The runs below search for the biaxial strain in the (10-10) plane that gives SiO2 (P6_222) an in-plane stress of 2.330 GPa, allowing 0.400 GPa either way. They were done with r2SCAN in VASP. Within this data set, results can only be looked up at -2, -1, +1 and +2 %.

Starting at -2 %, the calculation gives -4.500 GPa.

At this point the value is too low. The search continues on the side given by the fact that more stretching needs more tensile stress, which leads to +1 % and a result of 2.230 GPa. This is within the tolerance, and the search ends after two runs.